## Identifying crystals that contain indium with a target formation energy

Using VASP 6.6.1 at the PBE level, we calculate the formation energy of 15 crystals that contain indium one at a time until a value of -2.3410 eV/atom, within 0.0500 eV/atom, is found.

Previously computed values of the mean nearest-neighbour distance are collected for all candidates in the following table.

```
candidate	structure	mean nearest-neighbour distance (Å)
Al2GaInSiO8	Cm	1.854
GaInCu2O4	P-6m2	1.927
InFe3O6	R3	1.960
BaInCuH6	F-43m	1.946
La2InCu	P4/mmm	3.247
In3NiAg2Au9	P3m1	2.719
GaIn5As6	Pm	2.616
GaInS3	R32	2.508
In2CdTe4	I-4	2.852
Al8In2Sb2As3P5	Cm	2.454
LaInPb	I4_1md	3.090
InAgO2	Pmma	2.178
ScInPN	P3m1	2.282
Ga4In2SbAs4P	Pm	2.503
In7AsP6	Imm2	2.586
```

Earlier results for crystals that contain indium indicate that those with a larger mean nearest-neighbour distance mostly also have a higher formation energy, and this trend guides the choice of candidates.

1. For the first candidate, InAgO2, the calculated formation energy is -0.8569 eV/atom.
2. The result is above the target, so Al2GaInSiO8, with a smaller mean nearest-neighbour distance of 1.854 Å, is calculated next and gives -2.3259 eV/atom.

This crystal therefore meets the criterion of -2.3410 eV/atom, and the search concludes after two runs.